### Selecting one of the crystals of space group P3m1 that contain selenium by its density

Which of 10 crystals of space group P3m1 that contain selenium has a density of 6.0 g/cm³, within 0.1 g/cm³? The density is calculated for one candidate at a time, with rVV10 in the unnamed code.

The mean atomic mass of each candidate is already known. It is listed below.

```
candidate   mean atomic mass (u)
Ti2MnSe2S4                 48.54
ScSn2SbSe5                 88.78
Pb2Te5SeC                 127.04
Hf3Te2Se4                 122.95
MgPbSe2                    97.36
Sb2TeSe                   112.52
PtWSe4                    115.80
HfSnSe2S2                  86.54
V2TeSe2S                   69.91
VWSeS3                     68.32
```

For crystals of space group P3m1 that contain selenium, earlier results link a higher mean atomic mass with a higher density in most cases. The choice of the next candidate followed this rule.

1. The first candidate is Ti2MnSe2S4. Its density is 4.0 g/cm³.
2. This lies below the target. A higher mean atomic mass is needed. ScSn2SbSe5 has 88.78 u and gives 5.4 g/cm³.
3. The last two results define a straight line. It reaches the target near a mean atomic mass of 106.03 u. Sb2TeSe, with 112.52 u, is closest. It yields 5.9 g/cm³.

This crystal is therefore the one sought.